Goal: find the biaxial strain in the (001) plane at which LaInCu2O4 (C2/m) has a mean nearest-neighbour distance of 1.950 Å (±0.001 Å). All runs used SevenNet-0 in SevenNet. Runs are only available at -2, -1, 0, +1 and +2 %.

Starting at 0 %: 1.946 Å.

So far the result is too low. Because stretching a crystal usually moves its atoms apart, the setting moves to +2 %, which gives 1.956 Å.

A linear estimate from the last two runs points to about +0.8 %, so I ran the nearest setting, +1 %: 1.951 Å.

This is within the tolerance, and the search is done.

All runs, in the order they were made:

```
strain (%)  mean nearest-neighbour distance (Å)
0                                         1.946
2                                         1.956
1                                         1.951
```